**Search over biaxial strain in the (001) plane for a target strain normal to the plane in K3ZnH5 (I4/mcm)**

Calculations with PET-MAD-S 1.6 in UPET 0.3.1 are used to find the biaxial strain in the (001) plane at which the strain normal to the plane of K3ZnH5 (I4/mcm) equals -0.8 % to within 0.1 %. Runs can only be made at the following settings: -1.5, -0.75, +0.75 and +1.5 %.

A first run at -1.5 % gives a value of 0.8 %. Status: the value is too high. It is known that a crystal that is stretched in a plane usually gets thinner across it. Setting -0.75 % lies on the side this indicates, and its result is 0.4 %.

A straight line through the two latest points meets the target near +1.50 %, so +1.5 % is chosen. Result: -0.8 %. That meets the target of -0.8 % within the set tolerance, so no further runs are needed.